Crystals that contain silver: search for a set elastic constant C12

Calculations with PET-OMat-S in UPET 0.3.1 were made for one candidate after another, to find among 12 crystals that contain silver one with an elastic constant C12 of 41.8 GPa within 3.0 GPa.

The formation energy of each candidate was known from earlier calculations and is listed in the table below.

\begin{tabular}{lr}
\hline
candidate & formation energy (eV/atom) \\
\hline
Li2AgBi (Heusler) & -0.329 \\
Cu5AgSn6 (R-3) & -0.002 \\
SrAg2S2 (P-3m1) & -0.897 \\
Fe3Ag (Cu3Au type) & 0.321 \\
In3Ag2 (P-3m1) & -0.011 \\
Y2CoAg (P4/mmm) & -0.257 \\
NaAgSe (P4/nmm) & -0.623 \\
ZnAg (CsCl type) & -0.052 \\
AlCo2Ag2As (P3m1) & 0.051 \\
Y2AgAuSb4 (P-4m2) & -0.645 \\
MnAgAs (P4/nmm) & 0.099 \\
FeAgP (P-62m) & 0.338 \\
\hline
\end{tabular}

In earlier results for crystals that contain silver, those with a higher formation energy had mostly shown a higher elastic constant C12. The candidates were selected on this basis.

ZnAg was calculated first and gave 83.4 GPa. The result exceeded the target, and Y2CoAg, whose formation energy was −0.257 eV/atom, was chosen for its lower formation energy. It gave 44.4 GPa. This crystal met the tolerance, and the search stopped after two runs.